Finding the biaxial strain in the (0001) plane that gives ZrHfSnS6 (P3m1) the mean nearest-neighbour distance we want

The question here is simple: which biaxial strain in the (0001) plane gives ZrHfSnS6 (P3m1) a mean nearest-neighbour distance of 2.566 Å, to within 0.002 Å? We answer it step by step with PBE+D3(BJ) calculations in VASP. Runs are possible at -2, -1, 0, +1 and +2 %, and at no other settings in between or beyond these.

A first run at -2 % returns 2.541 Å. At the moment the value is too low. It helps to recall that stretching a crystal usually moves its atoms apart. Following this, we choose 0 %, and the result is 2.557 Å. A straight line through the last two runs reaches the target at about +1.1 %. The nearest setting available is +1 %, which gives 2.566 Å. That is close enough to the target of 2.566 Å, and we can stop.